**Search over pressure for a chosen band gap of Rb3SbBr6 (Fm-3m)**

Using SCAN in VASP, I search for the pressure that gives Rb3SbBr6 (Fm-3m) a band gap of 3.055 eV, with a tolerance of 0.008 eV. The crystal structures used here had been relaxed beforehand with r2SCAN. Calculations can be run at 0, 1.5, 3 and 6 GPa, but not at values in between or beyond these.

The run at 6 GPa comes first and gives 2.946 eV. Run one was made at the extreme setting and fell short of the target. With the remaining settings all on one side, 3 GPa came next. Its result was 3.032 eV. A straight line through the last two runs reaches the target at about 2.2 GPa. The nearest available setting is 1.5 GPa, which gives 3.070 eV. Neither 1.5 GPa nor 3 GPa is close enough, although the target of 3.055 eV lies between their results and no setting sits between them. The better of the two is 1.5 GPa at 3.070 eV. Drawing a straight line between the two results, I estimate about 2.1 GPa.